Aim: the share of Te replaced by Se that brings the Poisson's ratio of ZnCd3Te3S (Amm2) to 0.2978, within 0.0020. Method: Stillinger-Weber in LAMMPS. The protocol allows runs at 0, 33.3, 66.7 and 100 % and at no other settings.

My first calculation is at 66.7 %, with a result of 0.2828. The value is below the target, and one run does not show the direction. A second run at 100 % gives 0.2666.

From a straight line through the last two results, I expect the target near 36 %. At 33.3 %, the nearest setting I can use, the result is 0.2970. With this the target is met, and I close the search after three runs.